The question is which of 13 crystals of two elements reaches a maximum zone-centre phonon frequency without LO shift of 503 cm⁻¹, with a tolerance of 20 cm⁻¹. Tersoff calculations in LAMMPS test one candidate at a time.

The table gives the mean atomic mass, already known, for every candidate.

| candidate | structure | mean atomic mass (u) |
|---|---|---|
| Si3Ge | P-4m2 | 39 |
| SiGe2 | C2/m | 58 |
| SiGe3 | P3m1 | 61 |
| SiC | P3m1 | 20 |
| Si9C | R3m | 26 |
| Si9Ge | R3m | 33 |
| Si13Ge | Cm | 31 |
| SiGe5 | I-4m2 | 65 |
| Si3Ge | C2 | 39 |
| Si5Ge | P-3m1 | 36 |
| GaAs | zinc blende | 72 |
| Si3Ge | P2/m | 39 |
| SiGe11 | Cm | 69 |

For crystals of two elements, earlier results show that the maximum zone-centre phonon frequency without LO shift is mostly lower when the mean atomic mass is higher, so the next candidate is chosen with that in mind.

The first calculation, for SiC, gives 990 cm⁻¹. Too high, so the search moves to a higher mean atomic mass. SiGe2, at 58 u, gives 498 cm⁻¹. It is therefore the crystal that was sought, and no further candidates need checking.